The biaxial strain in the (0001) plane at which YAlN2 (P3m1) attains a chosen density

For YAlN2 (P3m1), we searched for the biaxial strain in the (0001) plane that brings the density to 4.38 g/cm³, allowing a deviation of 0.01 g/cm³, using PBEsol as implemented in VASP 6.6.1. Runs are available at -3, -1.5, 0, +1.5 and +3 % and at no other settings.

Our first calculation was done at 0 %. It yields 4.24 g/cm³. The value so far is too low. Since stretching a crystal usually lowers its density, the next run moved to -1.5 %, which gave 4.30 g/cm³.

A straight line through the last two runs reaches the target at about -3.5 %. The nearest available setting is -3 %, which gives 4.38 g/cm³. The result falls within the tolerance, so this setting is the one we keep.